Goal: find which of 16 crystals of space group Cmmm has a volume per atom of 23.20 Å³, within 1.00 Å³. The volume per atom is calculated for one candidate at a time with PBE in VASP. For guidance, the known mean atomic mass of all candidates:

```
candidate  mean atomic mass (u)
SbSeBr3                      88
HfS5                         56
Dy3Br                       142
AsSe4                        78
LiW                          95
CsLa4                       138
Sb2TeO4                      62
AgSn2SeI3                   115
MgCdSe                       72
H                             1
WSi2                         80
Ti3SiO8                      25
WSi2C3                       46
Hg                          201
Se                           79
GaIn                         92
```

For crystals of space group Cmmm, earlier calculations found a larger volume per atom mostly where the mean atomic mass is higher. The next candidate is picked on that basis.

Se is calculated first and gives 31.48 Å³. Since the value is too high, WSi2C3 is tried next for its lower mean atomic mass of 46 u. It gives 13.67 Å³. Following a straight line through the last two results, a mean atomic mass of about 64 u should fit. Sb2TeO4, with 62 u, is the nearest remaining and gives 17.42 Å³. That is below the target, so the next candidate should have a higher mean atomic mass: AsSe4, whose mean atomic mass is 78 u. It gives 23.05 Å³. That matches the target of 23.20 Å³ within the tolerance. Search done after four runs.